At what pressure does the mean nearest-neighbour distance of Fe2PO5 (I4_1/amd) come to 1.702 Å, within 0.001 Å? This is settled by calculations with VASP using r2SCAN. Only the settings 0, 2.5, 5 and 10 GPa are accessible to the calculations, which restricts the comparison to these points.

The opening run is made at 0 GPa and returns 1.726 Å. The result so far was too high, and since pressure usually brings the atoms closer together, the next run used 2.5 GPa, which gave 1.719 Å.

A straight line through the last two runs reaches the target at about 8.6 GPa, and the nearest available setting, 10 GPa, gives 1.702 Å. This value is within the tolerance of the target, so no further runs were needed, and the search was complete after three runs.